The aim is to find the strain along [100] under uniaxial stress that brings the Fermi velocity of ZnPd (P4/mmm) to 10.75 ×10⁵ m/s, with a tolerance of 0.06 ×10⁵ m/s. Runs were done with PBEsol in FLEUR. Apart from -2, -1, 0, +1 and +2 %, no settings are accessible to the runs.

Starting at +2 %, the result is 9.84 ×10⁵ m/s. The first run was made at an extreme of the available settings, and its result was too low. Only settings on one side therefore remain, so +1 % was tried next. This gave 10.57 ×10⁵ m/s.

The last step went the right way but not far enough, so 0 % is tried next. It gives 10.89 ×10⁵ m/s. The search ends without a match. The settings 0 % and +1 % are neighbours and bracket the target of 10.75 ×10⁵ m/s, yet both results lie outside the tolerance. 0 % comes closest, giving 10.89 ×10⁵ m/s, and linear interpolation places the target at about +0.4 %.